For ZrSO (P4/nmm), the biaxial strain in the (001) plane is sought at which its density comes to 5.655 g/cm³, within 0.010 g/cm³, by means of PBE calculations performed with VASP. Calculations are available only at -1.5, -0.75, 0, +0.75 and +1.5 %, so the answer can be given only in terms of these settings.

The first run, at 0 %, gives 5.550 g/cm³. It is established that stretching a crystal usually lowers its density. As the value found up to this point is too low, the search continued at −0.75 %, where the calculation gave 5.599 g/cm³. The last two runs, joined by a straight line, suggest that the target lies at about −1.61 %. The next run therefore uses −1.5 %, the nearest setting available, and gives 5.650 g/cm³. This meets the target: at −1.5 % the value is 5.650 g/cm³, reached after three runs in total.